This section seeks, among 8 films that contain sulfur, one whose ionisation energy is 5.551 eV within 0.060 eV. Each candidate is calculated in turn with MS2 in VASP 6.6.1. Prior to the calculations reported here, each structure was relaxed with PBE. The table below lists the band gap of each candidate, taken from earlier calculations.

| candidate | crystal structure | film | band gap (eV) |
|---|---|---|---|
| NaScTeS(11-20) | R3m | 6.0 Å | 1.268 |
| PbSnS2(10-10) | R-3m | 7.3 Å | 0.904 |
| Ge2TeS(010) | Cm | 8.1 Å | 1.029 |
| Cd5Se2S3(11-20) | R3m | 4.3 Å | 2.272 |
| SiS2(110) | I-42d | 14.0 Å | 2.849 |
| Cd3Se2S(110) | – | 13 Å, S at the surface | 1.374 |
| Mg3Se2S(11-20) | P3m1 | 8.3 Å | 3.397 |
| Ge3TeSeS(010) | Cm | 10.0 Å | 0.752 |

Within films that contain sulfur, earlier results show that the ionisation energy is mostly higher where the band gap is larger. This tendency guides the selection.

With NaScTeS(11-20) as the first candidate, the result is 4.782 eV.

With the value too low, Cd5Se2S3(11-20) follows, having a larger band gap of 2.272 eV. It gives 6.064 eV.

Since the value is too high, a crystal with a smaller band gap is chosen next. This is Cd3Se2S(110), with 1.374 eV, and it gives 5.922 eV.

After three runs, the search ends without a match. Going by the results so far and the rule that guided the search, the wanted crystal should have a band gap between 1.268 eV and 1.374 eV, yet none of the untried candidates falls in that range. The closest result was that of Cd3Se2S(110), with 5.922 eV.